Search for a target mean nearest-neighbour distance in a set of crystals that contain arsenic

Which of 10 crystals that contain arsenic has a mean nearest-neighbour distance of 1.856 Å, within 0.030 Å? The mean nearest-neighbour distance is calculated for one candidate at a time with PBE+D3(BJ) in VASP. The table below gives the known mean atomic mass for every candidate.

<table>
<tr><th>candidate</th><th>structure</th><th>mean atomic mass (u)</th></tr>
<tr><td>SiGeAs2Cl2</td><td>Pmm2</td><td>53.58</td></tr>
<tr><td>SbAsO3</td><td>P2_1/c</td><td>48.94</td></tr>
<tr><td>YAsTe2Se2</td><td>P-6m2</td><td>96.16</td></tr>
<tr><td>Ga2SbAs</td><td>P3m1</td><td>84.03</td></tr>
<tr><td>InB3As2N6</td><td>P3m1</td><td>31.76</td></tr>
<tr><td>V2SbAsS6</td><td>Cm</td><td>49.09</td></tr>
<tr><td>As2Se3</td><td>R-3m</td><td>77.35</td></tr>
<tr><td>Sb2As2Te3S3</td><td>Cm</td><td>87.23</td></tr>
<tr><td>SbAsSeSI2</td><td>P2_1</td><td>93.59</td></tr>
<tr><td>TiIn2Bi2As</td><td>P-6m2</td><td>128.40</td></tr>
</table>

Earlier results for crystals that contain arsenic show that those with a higher mean atomic mass mostly also have a larger mean nearest-neighbour distance. This relation guides the choice of the next candidate.

The first candidate is As2Se3, with a mean nearest-neighbour distance of 2.658 Å.

The value lies above the target. Moving to a lower mean atomic mass, the next choice is InB3As2N6 (mean atomic mass: 31.76 u), with the result 1.782 Å.

The result is too low, so a crystal with a higher mean atomic mass is taken next: SbAsO3, with a mean atomic mass of 48.94 u. It gives 1.858 Å.

With this result inside the tolerance, the crystal is identified and the search stops.